For InS (single layer), we search for the share of In replaced by Ga that brings the lattice parameter a to 3.6991 Å within 0.0100 Å. Each run is a PBEsol calculation in VASP. We can run the calculation at 0, 33.3, 50, 83.3 and 100 %, and at no other setting.

The first run, at 0 %, gives 3.8423 Å. Because the first run already sat at the end of the range and came out too high, every remaining setting lies on one side of it. We therefore continued with 33.3 % and obtained 3.7450 Å. A linear estimate from the last two runs puts the target near 49 %. We run at 50 %, the closest setting available, and get 3.6942 Å. This is within the tolerance, so the search ends here.